For Al2GaInN4 (Pm), we look for the share of N replaced by P that brings the lattice parameter b to 3.818 Å, within 0.040 Å. Each run uses PBE in VASP. The settings we can actually compute are 0, 25, 50, 75 and 100 %, and that is the full list.

Our first try is at 100 %, and it comes out at 3.969 Å. Starting at an end of the range, we get a value that is too high. That leaves one direction to search in. 75 % comes next and gives 3.828 Å. This one lands close enough to 3.818 Å, inside the tolerance, and the search ends.